Strain normal to the plane of Fe2CoPd5 (P4/mmm) as a function of biaxial strain in the (100) plane

Target: a strain normal to the plane of 0.99 % for Fe2CoPd5 (P4/mmm), within 0.10 %. Setting: biaxial strain in the (100) plane. Method: PBEsol in VASP 6.6.1. The available settings are limited to -1.5, -0.75, +0.75 and +1.5 %.

Run one is at -1.5 % and comes out at 1.36 %.

The current value is too high. It is known that a crystal that is stretched in a plane usually gets thinner across it, so -0.75 % is the sensible next setting. It gives 0.64 %.

The search ends without a match. The target of 0.99 % falls between the results for the neighbouring settings -1.5 % and -0.75 %, and both miss the tolerance. -0.75 % comes closest with 0.64 %. Interpolating linearly puts the target at roughly -1.11 %.